I want to find the pressure at which the change in volume per atom of Zn9Cd (Amm2) reaches −4.8 %, within 0.3 %, using r2SCAN calculations in VASP. For this, I am restricted to runs at 2.5, 5, 7.5 and 10 GPa.

First setting tried: 10 GPa. Result: −8.8 %. My starting point was already at the end of the range, and the result there was too low. That leaves only one direction to go, so the next run was 7.5 GPa, which gave −7.0 %. A straight line through the last two runs reaches the target at about 4.4 GPa. The nearest setting available is 5 GPa, which gives −4.8 %. This is within tolerance, so the search ends after three runs.